Selecting from crystals that contain silicon by band gap

This search aims to identify, among 9 crystals that contain silicon, one whose band gap equals 0.479 eV within 0.100 eV. The band gap of each candidate is computed individually with revTPSS in VASP. The geometries were not optimized with the present method. They had been relaxed with HSE06 in advance.

The candidates are listed below together with their mean atomic mass, which is known in advance.

| candidate | structure | mean atomic mass (u) |
|---|---|---|
| SiO2 | P6_222 | 20 |
| Ag2SiSe3 | Cmc2_1 | 80 |
| SiTe2 | P4_12_12 | 94 |
| CuAgHgSiS4 | I-4 | 66 |
| MgCuAgSiS4 | I-4 | 44 |
| ZrTi2SiO8 | Cmmm | 29 |
| Si2SnO6 | C222 | 30 |
| Ca6SiSnO2 | Fm-3m | 42 |
| ZnCuAgSiS4 | I-4 | 49 |

For crystals that contain silicon, the band gap is mostly smaller where the mean atomic mass is higher, according to earlier results. This relation informs the selection. The first crystal taken up is ZnCuAgSiS4, and its band gap is found to be 1.240 eV. Because the result lies above the target, the choice falls on a crystal with a higher mean atomic mass, namely CuAgHgSiS4 (66 u). The calculated value is 0.489 eV. This satisfies the tolerance, so the crystal is the one sought. The search required two runs in total.